## Minimum direct gap as a selection criterion for crystals of space group R3 that contain oxygen

This section describes a search among 11 crystals of space group R3 that contain oxygen for a minimum direct gap of 6.12 eV, with a tolerance of 0.07 eV. Calculations are performed with HSE03 in VASP, one candidate at a time. Prior to these calculations, all structures were relaxed with PBE. Known values of the mean atomic mass for the candidates are collected in the table below.

```
candidate  mean atomic mass (u)
ScAlBi2O6                 58.59
AlIn3O6                   46.74
LaYCr2O6                  42.78
HfFe2PbO6                 59.34
YGa2InO6                  43.92
MgZnSn2O6                 42.31
LiTa2AuO6                 66.18
Fe2SnPbO6                 53.36
TiFe2PbO6                 46.28
ScIn3O6                   48.54
MgZnSi2O6                 24.18
```

For crystals of space group R3 that contain oxygen, it is known from earlier results that a higher mean atomic mass is mostly accompanied by a smaller minimum direct gap. This trend is used to select the next candidate.

The first candidate is ScIn3O6, for which a minimum direct gap of 3.36 eV is obtained. This result is below the target, so a crystal with a lower mean atomic mass is taken next: MgZnSi2O6, whose mean atomic mass is 24.18 u. It gives 6.10 eV. With this result inside the tolerance, the crystal is identified as the one sought, after two runs.